Using VASP with LAK, we searched for the strain along [001] under uniaxial stress that brought the band gap of Na2O (antifluorite) to 2.754 eV, within a tolerance of 0.005 eV. Only the settings -3, -2, -1 and 0 % were available for the calculations.

At 0 %, the initial run resulted in 2.718 eV. With the first result too low at an end of the available range, all remaining candidates lay on a single side. −2 % was tried next and gave 2.789 eV.

A straight line through the last two runs reached the target at about −1.0 %. The nearest available setting, −1 %, gave 2.752 eV. This met the target of 2.754 eV within the tolerance, completing the search after three runs.